## Elastic constant C12 of crystals with the fcc structure: search for a target value

To identify a crystal with an elastic constant C12 of 41.6 GPa (tolerance 8.0 GPa) among 10 crystals with the fcc structure, candidates were calculated sequentially with MACE-MPA-0 in MACE.

Values of volume per atom for each candidate, from earlier calculations, are listed below.

| candidate | volume per atom (Å³) |
|---|---|
| In | 27.21 |
| Al | 16.47 |
| Pt | 15.72 |
| Au | 18.08 |
| Hf | 22.24 |
| Zr | 23.32 |
| Sb | 27.13 |
| Ac | 45.16 |
| Sr | 54.80 |
| Rh | 14.15 |

In earlier results for crystals with the fcc structure, volume per atom and elastic constant C12 mostly change in opposite directions. Candidates are chosen accordingly. The first candidate is Au. Its elastic constant C12 comes out as 127.2 GPa. Above target. Next is In, with a larger volume per atom (27.21 Å³). Result: 28.1 GPa. From a straight line through the two most recent results, the target lies at a volume per atom of about 25.97 Å³. The next run is therefore Sb (volume per atom 27.13 Å³), giving 71.8 GPa. The search ends without a match. Based on the results so far and the selection rule, the wanted crystal should have a volume per atom between 27.13 Å³ and 27.21 Å³, but none of the remaining candidates falls in that range. The closest result was that of In, at 28.1 GPa.